**Locating the biaxial strain in the (11-20) plane at which GaN (wurtzite) attains a target mean nearest-neighbour distance**

Using UPET at the PET-OMat-S level, we search for the biaxial strain in the (11-20) plane at which GaN (wurtzite) attains a mean nearest-neighbour distance of 1.975 Å, to within 0.001 Å. The search is restricted to the discrete settings 0, +1.2, +2.4 and +3.6 %.

Starting at 0 %, we obtain 1.967 Å. The present value is too low. Because stretching a crystal usually moves its atoms apart, the appropriate next setting is +1.2 %, and this yields 1.975 Å. This value meets the target within the tolerance, and no further calculations are required.